Search among films with (010) faces for a given ionisation energy

Target: an ionisation energy of 8.278 eV, within 0.100 eV. Candidates: 8 films with (010) faces. Method: PBEsol in CP2K 2026.2, one candidate at a time. The structures used here come from an earlier relaxation with PBE. For each candidate, the band gap is known from earlier calculations. The table shows these values.

| candidate | crystal structure | film | band gap (eV) |
|---|---|---|---|
| MgSn2O3(010) | P2_1/m | 8.0 Å | 1.402 |
| Si4GeC3(010) | Cm | 8.1 Å | 0.535 |
| SiGeO4(010) | Cc | 4.4 Å | 4.041 |
| HfPbS3(010) | Pnma | 7.6 Å | 1.875 |
| Cd5Te4Se(010) | R3m | 4.6 Å | 1.977 |
| Si2GeN4(010) | P2_1/m | 6.0 Å | 1.515 |
| ZrTiN2O(010) | Cc | 5.4 Å | 1.783 |
| HfTiO4(010) | Pc | 15.0 Å | 2.862 |

In earlier results for films with (010) faces, the band gap and the ionisation energy mostly rise together. A larger band gap points to a higher ionisation energy. This guides the search.

First we calculate MgSn2O3(010). The ionisation energy is 4.621 eV. This is too low. So a crystal with a larger band gap is next: SiGeO4(010), with 4.041 eV. It gives 8.328 eV. The search is complete. This is the crystal it was looking for.